**Films that contain niobium: selection by work function**

Among 12 films that contain niobium, a crystal is sought whose work function equals 4.364 eV, within 0.060 eV. Each candidate is calculated in turn with PBEsol in VASP. Values of the mean nearest-neighbour distance, taken from earlier calculations, are shown for every candidate in the table.

```
candidate,crystal structure,film,mean nearest-neighbour distance (Å)
HfNb2CN2(010),Imm2,6.6 Å,2.134
TiNbN2(001),I4_1/amd,10.7 Å,2.089
TaNbAsP(100),Imm2,10.1 Å,2.487
TaNb3N4(10-10),–,"10 Å, Ta at the surface",2.146
NbPd3(100),I4/mmm,7.8 Å,2.647
NbS2(001),I4_1/amd,9.5 Å,2.386
Nb2Cr2CN(110),P4mm,4.3 Å,2.030
NbW4(110),I4/mmm,9.0 Å,2.669
NbVO4(100),I-4m2,5.8 Å,1.882
TaNb2C3(10-10),P-3m1,10.9 Å,2.116
HfTaNbC3(010),Imm2,4.5 Å,2.158
Nb3VC4(110),–,"13 Å, V at the surface",2.117
```

Guided by earlier results for films that contain niobium, in which a larger mean nearest-neighbour distance mostly came with a larger work function, the search picks its candidates accordingly.

Calculation begins with TaNbAsP(100), which gives 4.745 eV.

Too high a result leads to NbS2(001), a candidate with a smaller mean nearest-neighbour distance (2.386 Å). The calculation gives 5.091 eV.

Against expectation from the mean nearest-neighbour distance, the value for NbS2(001) lies further from the target. Other factors evidently play a part, and the search continues. Since the result exceeds the target, the next candidate is Nb3VC4(110), with a smaller mean nearest-neighbour distance of 2.117 Å. Its result is 4.337 eV.

With this value inside the tolerance, the search is complete after three runs.